## Searching crystals that contain selenium for a wanted volume per atom

Which of 11 crystals that contain selenium has a volume per atom of 30.91 Å³, within 0.50 Å³? We calculate the volume per atom with PBE in GPAW, one candidate at a time.

Each candidate comes with a known mean atomic mass, as listed below:

```
candidate	structure	mean atomic mass (u)
GaAgSeS	I2_12_12_1	72.16
YTaSe4	C2/c	97.62
Zn2HgSe2S	I-4m2	86.89
Ni5Se8	C2/m	71.17
GePb3TeSe3	Cm	132.34
Pb2SeS	Pmm2	131.36
Zn2AlCuSe4	I-42m	67.15
SnPb2Se3	I4/mmm	128.34
Lu2MgSe4	spinel	98.59
CaTiSeO2	Amm2	39.78
ScCuSeO	Pmm2	50.87
```

Among crystals that contain selenium, a higher mean atomic mass mostly goes with a larger volume per atom, as earlier results show. The search uses this to choose its candidates. We begin with YTaSe4 and obtain 25.14 Å³. The result lies below the target. We therefore turn to GePb3TeSe3, whose mean atomic mass of 132.34 u is higher, and obtain 30.70 Å³. That matches the target of 30.91 Å³, and the search stops after two runs.